# Finding a crystal with a target effective hole mass among crystals of three elements

The aim is to find, among 11 crystals of three elements, a crystal whose effective hole mass is 1.91 mₑ to within 0.06 mₑ. The effective hole mass was computed with PBE in VASP, one candidate at a time. For each candidate, the band gap is already known from earlier calculations, as listed below.

| candidate | band gap (eV) |
|---|---|
| Mg3Ga2N4 (C2/c) | 1.39 |
| InAlN2 (P-6m2) | 0.65 |
| Mg5Te2S3 (I-4m2) | 1.94 |
| Na4SeS (Amm2) | 1.36 |
| InB3O6 (C2) | 3.23 |
| SiC3O8 (P3m1) | 2.11 |
| AgNbO3 (cubic perovskite) | 1.40 |
| Pb7SeS6 (R3m) | 0.98 |
| Ge3Te2S (P-3m1) | 0.32 |
| Si2TeS3 (C2) | 2.18 |
| TiGeO4 (Pmmm) | 1.30 |

The choice is guided by earlier results for crystals of three elements: those with a larger band gap mostly also have a larger effective hole mass. The first candidate is Mg5Te2S3, whose effective hole mass comes out as 0.72 mₑ. This is below the target, so we turned to InB3O6, whose band gap of 3.23 eV is larger. Its result is 2.72 mₑ. Since the result is too high, we moved to a smaller band gap and calculated Si2TeS3 (2.18 eV), obtaining 1.88 mₑ. This crystal is the one we were looking for, and the search ends here.